Among 15 crystals that contain cadmium, I want the one whose band gap comes to 1.30 eV within 0.10 eV. The band gap is calculated with PBE in GPAW 26.7.0, candidate by candidate. Before these calculations I had relaxed all crystal structures with r2SCAN. Known mean atomic mass of each candidate:

| candidate | mean atomic mass (u) |
|---|---|
| CdSiGeSnO7 (P1) | 40.3 |
| CdO (rock salt) | 64.2 |
| Zn3CdTe2S2 (Cmm2) | 78.5 |
| AlCdS2Cl (P2/m) | 47.8 |
| Cd3TeSe2 (P6_3mc) | 103.8 |
| ZnCdSe2 (P3m1) | 83.9 |
| CdSe3C (R-3c) | 72.3 |
| ZnCdC2O6 (R-3) | 29.8 |
| AlGaCdSe4 (I-4) | 75.0 |
| Cd2TeSe (R3m) | 107.8 |
| MgCd2S3 (Cmc2_1) | 57.6 |
| CdCu2S2 (I4/mmm) | 60.7 |
| Mg2Zn3CdO6 (Cm) | 37.8 |
| Cd2TeSe (P3m1) | 107.8 |
| MgCdGeSnO6 (R3) | 42.4 |

Among crystals that contain cadmium, a higher mean atomic mass has mostly gone with a smaller band gap in earlier results, so I let the mean atomic mass guide my choice.

For ZnCdC2O6, the first candidate, the band gap is 3.32 eV.

Too high, so next a crystal with a higher mean atomic mass: Zn3CdTe2S2, at 78.5 u. It gives 0.73 eV.

Linear estimate: a mean atomic mass of about 67.8 u. Among the remaining crystals CdO comes closest at 64.2 u. It gives 0.00 eV.

Against the rule of thumb, CdO takes me further from the target. The mean atomic mass alone does not decide it, and I go on. Since the value is too low, I pick Mg2Zn3CdO6, whose mean atomic mass is lower at 37.8 u. Result: 1.24 eV.

This crystal meets the target of 1.30 eV, and the search is over.